## Screening of crystals of space group I4/mmm for a given density

The question is which of 13 crystals of space group I4/mmm has a density of 5.5 g/cm³, within 0.3 g/cm³. The density is calculated for one candidate at a time with rev-vdW-DF2 in Quantum ESPRESSO. Values of mean atomic mass, already available for each candidate, are as follows.

```
candidate,mean atomic mass (u)
Cd,112.41
HgI,163.75
Ti2Se2C,53.14
LiF,12.97
In,114.82
LiCl,21.20
AuCl,116.21
WAs2,111.23
LiBr,43.42
GeSe,75.80
HgF,109.79
P,30.97
LiI,66.92
```

For crystals of space group I4/mmm, the density is mostly higher where the mean atomic mass is higher, according to earlier results. This relation informs the selection. The search starts with LiCl, for which the calculation gives 1.7 g/cm³. To bring the result up, a candidate with a higher mean atomic mass is needed. The next calculation is for GeSe, with a mean atomic mass of 75.80 u, and gives 5.7 g/cm³. The crystal thus meets the target of 5.5 g/cm³, and the search concludes.